The volume per atom of Ba2Hf2SO5 (Pmmm) as a function of pressure

We want to find the pressure at which Ba2Hf2SO5 (Pmmm) has a volume per atom of 16.0 Å³, to within 0.1 Å³. The calculations use PET-OMat-S in UPET. Calculations can be done at 0, 3, 6, 9 and 12 GPa and at no other settings.

Our first calculation is at 0 GPa, and it gives 16.7 Å³.

So far the result is too high. We know that pressure lowers the volume per atom. That points us to 6 GPa, and this run gives 16.0 Å³. This is within the tolerance, and no further runs are needed.